Finding the biaxial strain in the (010) plane at which AlIn6As6P (Cm) attains a chosen density

At what biaxial strain in the (010) plane does AlIn6As6P (Cm) reach a density of 5.20 g/cm³, within 0.01 g/cm³? I addressed this with a series of PBEsol calculations in VASP. Calculations can be carried out only at the following settings: -1, 0, +1 and +2 %.

I began at 0 % and obtained 5.26 g/cm³. Given that stretching a crystal usually lowers its density, and that the value so far was too high, the appropriate next setting was +2 %. At this setting I found 5.13 g/cm³.

The last two runs, joined by a straight line, point to about +0.9 %. At +1 %, the closest available setting, I obtained 5.20 g/cm³. This is close enough to 5.20 g/cm³ to fall within the tolerance, so no further runs were needed.